The question here is which of 10 crystals of space group I-4m2 has a formation energy of −2.29 eV/atom, within 0.10 eV/atom, where the formation energy is calculated with PBE in VASP one candidate at a time. Below, each candidate is shown with its mean atomic mass, known beforehand.

```
candidate	mean atomic mass (u)
AlGa2SbN2	52.7
LaSc2AlN4	39.0
BaReBi2	185.4
ZrNbSi2O8	30.7
GaIn4As2P3	77.2
TaSi2SbO8	40.6
Ga3SbAs2	80.1
GeSn3C2	75.5
NbNiRuSi2	61.8
TaSi2AsO8	36.7
```

Since earlier results for crystals of space group I-4m2 show that those with a higher mean atomic mass mostly have a higher formation energy, we let the mean atomic mass guide which candidate comes next.

A first calculation for ZrNbSi2O8 gives a formation energy of −2.82 eV/atom. Because the result is too low, we choose AlGa2SbN2 next, whose mean atomic mass of 52.7 u is higher. Its value is −0.36 eV/atom. From a straight line through the previous two points, the target should correspond to a mean atomic mass near 35.4 u. TaSi2AsO8, with 36.7 u, is the closest candidate left and comes out at −2.29 eV/atom. This is the crystal we were looking for, so the search ends here, after three runs.